Which of these 10 crystals of space group R3m that contain sulfur has a volume per atom of 26.99 Å³, within 0.30 Å³? I calculated the volume per atom one candidate at a time with PBEsol in VASP 6.6.1. The candidates, with their mean atomic mass, which is known already:

| candidate | mean atomic mass (u) |
|---|---|
| Zn3SeS2 | 56.54 |
| Mg2Zn3Se4S | 59.27 |
| CdGe3S4 | 57.32 |
| Mg4Se3S | 45.77 |
| Mg2Cd2HgS5 | 63.43 |
| Zr2HfTiS8 | 55.44 |
| Pb5Te2SeS2 | 143.43 |
| Cd3Hg2SeS4 | 94.56 |
| Hg5Se2S3 | 125.71 |
| ZnAlPS | 38.85 |

Guide for the choice: in earlier results for crystals of space group R3m that contain sulfur, those with a higher mean atomic mass mostly also have a larger volume per atom.

Starting with Mg4Se3S, the calculated volume per atom is 25.20 Å³. That's too low, so next is a crystal with a higher mean atomic mass: Mg2Zn3Se4S, at 59.27 u. It gives 23.16 Å³. Against the rule of thumb, Mg2Zn3Se4S moved away from the target. Mean atomic mass is a guide, not the whole story. With the last value too low, Cd3Hg2SeS4 is taken next, as its mean atomic mass (94.56 u) is higher. The calculation yields 25.77 Å³. Too low. Going to a higher mean atomic mass, I picked Hg5Se2S3 (125.71 u), which gives 26.89 Å³. This result fits, so this crystal is the answer and the search ends.